**The strain along [010] under uniaxial stress required for a chosen volume per atom in AlGaO3 (Cm)**

Target: a volume per atom of 10.04 Å³ for AlGaO3 (Cm), give or take 0.01 Å³. The setting to find is the strain along [010] under uniaxial stress. Calculations are done with MACE-MPA-0+D3(BJ) in MACE. The available settings are -1, 0, +1 and +2 %. There are no runs at any other setting.

Starting point: +2 %, which gives 10.19 Å³. The value so far is too high. Since stretching a crystal usually gives it more volume, the next setting to try is 0 %, on the side that this points to. It gives 10.10 Å³. A straight line through the last two runs reaches the target at about −1.3 %. The nearest available setting is −1 %, which gives 10.05 Å³. This lies within the tolerance of the target, and the search is done.

The table below repeats each run from the text above, in chronological order.

```
strain (%)  volume per atom (Å³)
2                          10.19
0                          10.10
−1                         10.05
```